The ionisation energy of films with (010) faces and the selection of a candidate

The question was which of 11 films with (010) faces had an ionisation energy of 5.53 eV, within 0.09 eV. The ionisation energy was calculated with HSE06 in VASP 6.6.1, one candidate at a time.

Previous calculations supplied the band gap of all candidates, which are set out in the following table.

```json
[
  {"candidate": "Ba2ZnAsN(010)", "crystal structure": "P2_1/m", "film": "8.3 Å", "band gap (eV)": 1.34},
  {"candidate": "Sc2TeS2(010)", "crystal structure": "Immm", "film": "12.6 Å", "band gap (eV)": 1.93},
  {"candidate": "Al2BAs3(010)", "crystal structure": "Imm2", "film": "17.1 Å", "band gap (eV)": 1.21},
  {"candidate": "Al3Ga3Sb2As3P(010)", "crystal structure": "Cm", "film": "6.1 Å", "band gap (eV)": 0.94},
  {"candidate": "SrW2O6(010)", "crystal structure": "C2/m", "film": "17.6 Å", "band gap (eV)": 2.62},
  {"candidate": "Al4GaAsP4(010)", "crystal structure": "Cm", "film": "3.9 Å", "band gap (eV)": 2.88},
  {"candidate": "BaMgF4(010)", "crystal structure": "Cmc2_1", "film": "21.9 Å", "band gap (eV)": 8.57},
  {"candidate": "SiGeN2O(010)", "crystal structure": "Cc", "film": "8.5 Å", "band gap (eV)": 3.86},
  {"candidate": "ZnInAgTe3(010)", "crystal structure": "Cm", "film": "6.7 Å", "band gap (eV)": 1.75},
  {"candidate": "CaAl2O4(010)", "crystal structure": "P2_1/m", "film": "5.7 Å", "band gap (eV)": 5.18},
  {"candidate": "Li3AlGa2O6(010)", "crystal structure": "Cm", "film": "9.2 Å", "band gap (eV)": 3.57}
]
```

The selection was guided by earlier results for films with (010) faces, in which the ionisation energy was mostly higher where the band gap was larger.

For Li3AlGa2O6(010), the first candidate, the ionisation energy was 7.05 eV.

As the value was above the target, Ba2ZnAsN(010) was calculated next, having a smaller band gap, 1.34 eV. It gave 3.20 eV.

A straight line through the two most recent results met the target at a band gap of about 2.69 eV. Since SrW2O6(010) came nearest with 2.62 eV, it was taken next and gave 6.79 eV.

By a linear estimate through the last two results, the target lay at a band gap of about 2.17 eV. Of those not yet calculated, Sc2TeS2(010), at 1.93 eV, came closest. It gave 5.82 eV.

A linear estimate from the last two results placed the target near a band gap of 1.72 eV. The closest remaining candidate was ZnInAgTe3(010), with 1.75 eV, which gave 5.59 eV.

This result met the target of 5.53 eV within the tolerance, so the crystal sought had been identified after five runs.